Among 9 crystals that contain tin, the one with a mean nearest-neighbour distance of 2.3639 Å, within 0.0300 Å, was sought. The mean nearest-neighbour distance was calculated for one candidate at a time at the r2SCAN+D3(BJ) level with VASP 6.6.1. Values of the mean atomic mass, available for all candidates beforehand, are collected below.

```json
[
  {"candidate": "Hf2SnSe4S2", "structure": "Cm", "mean atomic mass (u)": 95},
  {"candidate": "HfSnCl8", "structure": "P2", "mean atomic mass (u)": 58},
  {"candidate": "SnSb", "structure": "rock salt", "mean atomic mass (u)": 120},
  {"candidate": "MgSnO3", "structure": "R32", "mean atomic mass (u)": 38},
  {"candidate": "NbSnS4", "structure": "C2/m", "mean atomic mass (u)": 57},
  {"candidate": "AuSn", "structure": "NiAs type", "mean atomic mass (u)": 158},
  {"candidate": "SnH4N2F2", "structure": "C2/m", "mean atomic mass (u)": 21},
  {"candidate": "MgZnSn2O6", "structure": "R3", "mean atomic mass (u)": 42},
  {"candidate": "Si2Ge5Sn", "structure": "P3m1", "mean atomic mass (u)": 67}
]
```

Candidates were selected with the help of earlier results for crystals that contain tin, which show that a higher mean atomic mass mostly coincides with a larger mean nearest-neighbour distance.

1. A value of 3.0477 Å was obtained for the first candidate, SnSb.
2. Since the value exceeded the target, HfSnCl8, with a lower mean atomic mass of 58 u, was calculated next, yielding 2.3768 Å.

This crystal is therefore the one that was sought, and the search was ended.